For SiC2 (P-3m1), the maximum zone-centre phonon frequency without LO shift is to reach 1157 cm⁻¹, within 1 cm⁻¹. The biaxial strain in the (0001) plane needed for this is found with non-SCC DFTB calculations in DFTB+. Runs are available only at -1, -0.5, 0, +0.5 and +1 %.

At 0 %, the first run gives 1164 cm⁻¹. This lies above the target. To find the direction, a second run is made at -1 %. The result is 1173 cm⁻¹. By a linear estimate from the last two runs, the target lies at about +0.78 %. The next run is at +1 %, the closest setting. It gives 1157 cm⁻¹. With this, the target is reached. Three runs were needed in total.